### Candidates among crystals that contain iridium for a required density

For 10 crystals that contain iridium, the density is computed one by one with LDA using GPAW, until a value of 19.5 g/cm³ within 0.3 g/cm³ is found. For each candidate, the mean atomic mass is available in advance, as shown below.

| candidate | mean atomic mass (u) |
|---|---|
| PdIrSi2 (Pmc2_1) | 89 |
| Al3NiPtIr (P4mm) | 88 |
| TaCoIrRu (Pmmm) | 133 |
| IrRu (P4/mmm) | 147 |
| IrSbS (Pmn2_1) | 115 |
| NbCoNiIr (Pmmm) | 101 |
| NbIr3 (Cu3Au type) | 167 |
| Ga3Au2Ir2Si3 (Pm) | 107 |
| TaAgIrMo (Pmm2) | 144 |
| CoIrSiGe (Pmn2_1) | 88 |

Among crystals that contain iridium, those with a higher mean atomic mass have mostly been found to have a higher density as well. The choice is guided accordingly. Starting with PdIrSi2, the result is 10.4 g/cm³. The value falls short of the target. Next, IrRu is chosen for its higher mean atomic mass (147 u), and 18.2 g/cm³ is obtained. As the value lies below the target, NbIr3 is selected, having a higher mean atomic mass of 167 u. It gives 19.4 g/cm³. This crystal is accordingly taken as the one that was looked for, and no further crystals are examined.